**Selecting one of the crystals of four elements by its volume per atom**

Calculations with rev-vdW-DF2 in VASP 6.6.1 are run on 11 crystals of four elements, one after the other, until one has a volume per atom of 24.63 Å³ within 0.40 Å³. The candidates and their known mean atomic mass are listed here.

| candidate | structure | mean atomic mass (u) |
|---|---|---|
| TiNbTeSe3 | P3m1 | 84.2 |
| FeCoTeSe | Pmm2 | 80.3 |
| ZrHfVS6 | P3m1 | 57.0 |
| Ba2CuAgO3 | Cm | 70.6 |
| ZrSn2Pb3O9 | P4mm | 72.9 |
| TiMoTe3Se | P3m1 | 100.9 |
| HfWTe3S | P-3m1 | 129.5 |
| InB3As2N2 | Pmm2 | 40.6 |
| WMoTe2S2 | Cm | 99.9 |
| Sc2Ge2SeS4 | P3m1 | 49.2 |
| ScGaGe2Te5 | R3m | 99.8 |

Earlier data on crystals of four elements show a trend. A higher mean atomic mass mostly comes with a larger volume per atom.

We start with ZrSn2Pb3O9, which gives 14.21 Å³. This is too low. A crystal with a higher mean atomic mass is next: HfWTe3S, with 129.5 u. It gives 25.53 Å³. This is too high. A crystal with a lower mean atomic mass is next: TiMoTe3Se, with 100.9 u. It gives 24.90 Å³. This crystal matches the target. No further candidates are needed.